## Search among films that contain gallium by ionisation energy

Among 10 films that contain gallium, a crystal with an ionisation energy of 5.3 eV within 0.1 eV is sought. The ionisation energy is calculated for one candidate at a time, with PBEsol in VASP.

The band gap of each candidate is known from earlier calculations and is listed below.

| candidate | crystal structure | film | band gap (eV) |
|---|---|---|---|
| Al2GaSb3(010) | Cm | 19.6 Å | 0.5 |
| AlGa4P2N3(11-20) | R3m | 6.8 Å | 1.3 |
| Ga2O3(0001) | R-3c | 4.5 Å | 2.4 |
| Ga10Hg5Se6S4(010) | – | 9 Å, S at the surface | 0.9 |
| GaAlSb2(010) | Pmc2_1 | 7.5 Å | 0.6 |
| BaGa2As2(010) | P2_1/c | 9.9 Å | 0.7 |
| Ga3InN4(010) | Cm | 4.9 Å | 0.9 |
| GaInSbAs(11-20) | P3m1 | 10.7 Å | 0.8 |
| GaN(10-10) | – | 8 Å, Ga at the surface | 1.6 |
| Ga3In2SbAs4(11-20) | R3m | 6.3 Å | 0.2 |

The choice is guided by earlier results for films that contain gallium, in which a larger band gap mostly came with a higher ionisation energy.

The search starts with BaGa2As2(010), which gives 3.4 eV. With the result too low, Ga2O3(0001) is calculated next, as its band gap of 2.4 eV is larger. The value obtained is 6.2 eV. With the result too high, GaN(10-10) is calculated next, as its band gap of 1.6 eV is smaller. The value obtained is 5.7 eV. A smaller band gap is sought because the last value is too high. The candidate AlGa4P2N3(11-20) (1.3 eV) is taken and gives 5.3 eV. The crystal sought is thereby found, and no further candidates are examined.